At which biaxial strain in the (001) plane does the mean nearest-neighbour distance of HfTi3N2 (Pmn2_1) come to 2.079 Å, within 0.002 Å? Calculations with PET-OMAD-S in UPET 0.3.1 answer the question. For this question, the data set offers runs at -2.4, -1.2, 0, +1.2 and +2.4 % and nowhere else.

A first run at 0 % returns 2.089 Å.

The value so far is too high. Since stretching a crystal usually moves its atoms apart, the search moves to -2.4 %, which gives 2.068 Å.

Drawing a straight line through the last two results, we expect the target at about -1.1 %. The run at -1.2 %, the nearest option, yields 2.079 Å.

That matches the target of 2.079 Å within the tolerance, and the search ends after three runs.

This table collects the runs described so far and keeps their order of execution.

| strain (%) | mean nearest-neighbour distance (Å) |
|---|---|
| 0 | 2.089 |
| -2.4 | 2.068 |
| -1.2 | 2.079 |